The question here is what strain along [11-20] under uniaxial stress brings the density of Zn2SeS (P3m1) to 4.709 g/cm³, to within 0.005 g/cm³. Calculations with r2SCAN in VASP 6.6.1 answer it. For this check, the available settings are -1.5, 0, +1.5 and +3 %, so the answer has to come from one of those.

Starting at 0 % gives 4.754 g/cm³. The value so far is too high. Since stretching a crystal usually lowers its density, the next run goes to +1.5 %, which gives 4.724 g/cm³. The last step went the right way but not far enough, so next is +3 %, further on. It gives 4.698 g/cm³. No setting hits the target. +1.5 % and +3 % are neighbours and their results bracket 4.709 g/cm³, yet both fall outside the tolerance. Best of the two is +3 % at 4.698 g/cm³. Interpolating linearly, the target would be reached near +2.4 %.